In this exercise, we search 11 sheets that contain hafnium for one with an ionisation energy of 6.36 eV, to within 0.04 eV. Each candidate is calculated separately with PBEsol in GPAW. All calculations start from structures relaxed beforehand with PBE+D3(BJ). From earlier calculations we already know the band gap of every candidate. Here they are:

| candidate | form | band gap (eV) |
|---|---|---|
| HfS3 | single layer | 0.93 |
| HfS2 | 3 layers | 0.99 |
| ZrHfS4 | single layer | 1.01 |
| LiHf2CuSe5 | single layer | 0.31 |
| Hf2Se3S | 2 layers | 0.33 |
| Zr2HfSe6 | single layer | 0.35 |
| HfSeS | parallel, S over Se | 0.44 |
| HfPtS4 | 3 layers | 0.74 |
| ZrHf2Se6 | 3 layers | 0.16 |
| HfSnS4 | single layer | 0.25 |
| Hf3Se2S4 | single layer | 0.75 |

Earlier results tell us something useful here: among sheets that contain hafnium, the ionisation energy is mostly higher when the band gap is larger. The choice of candidates follows this trend. Our first run is for HfSeS, which gives 5.71 eV. The value is too low, so we choose Hf3Se2S4, which has a larger band gap of 0.75 eV. The calculation gives 5.89 eV. The result is below the target. We therefore pick a crystal with a larger band gap, ZrHfS4 (1.01 eV), and get 6.36 eV. The result is within the tolerance, and this crystal is the one the search was after.